Tuning the lattice parameter a of InP (zinc blende) by share of P replaced by As

At which share of P replaced by As does the lattice parameter a of InP (zinc blende) come to 5.9736 Å, within 0.0060 Å? We answer this with calculations using GFN1-xTB in tblite 0.8.0. Runs are possible only at 0, 25, 50, 75 and 100 %, and the search therefore stays within this set.

We begin with a run at 50 %. It gives 6.0190 Å. We are above the target and do not yet know the direction, so we probe 0 %. The result is 5.9756 Å. With this result inside the tolerance around the target of 5.9736 Å, the search concludes after two runs.